### Selecting among crystals of space group Imm2 by their effective hole mass

Which of 13 crystals of space group Imm2 has an effective hole mass of 1.58 mₑ, within 0.06 mₑ? The effective hole mass was calculated for one candidate at a time with PBEsol in GPAW.

The table below gives, for each candidate, the band gap obtained in earlier calculations.

```
candidate	band gap (eV)
Si5Ge	0.448
Al2In3As5	0.334
Al3Ga2Sb5	0.807
Al5Sb4P	0.667
LaLuAl2O6	4.364
Ga2InAsP2	0.641
ZnCd4Se3S2	0.700
AlGa2SbAs2	0.422
Mg2Zn3O5	1.350
Zr2SiSnO8	2.483
MnCd2S3	0.365
B3SbAsP	0.464
SrSc2TiO6	2.764
```

Within crystals of space group Imm2, the band gap and the effective hole mass have mostly risen together in earlier results, those with a larger band gap having a larger effective hole mass. The next candidate is chosen accordingly.

The first candidate is Al5Sb4P, whose effective hole mass comes out as 0.30 mₑ. As the result falls short of the target, the search moves to a larger band gap. The next candidate, SrSc2TiO6 (2.764 eV), yields 1.59 mₑ. Since the value is within the tolerance, this crystal is identified as the one sought, and no further candidates need to be examined.